Adjustment of the strain normal to the plane of BN (wurtzite) by variation of the biaxial strain in the (11-20) plane

The question is at which biaxial strain in the (11-20) plane the strain normal to the plane of BN (wurtzite) reaches −0.282 %, within 0.030 %. It is answered by PBE calculations in Quantum ESPRESSO. Runs may be carried out at -1.6, -0.8, +0.8 and +1.6 %, and at no other settings.

A starting run at −0.8 % yields 0.165 %.

It is known that a crystal that is stretched in a plane usually gets thinner across it. With the current value too high, the search was therefore moved to +1.6 %, which gave −0.286 %.

The result lies close enough to the target, and no further runs are needed. In total, two runs were made.

Interpolation between the runs places exactly −0.282 % at about +1.579 %.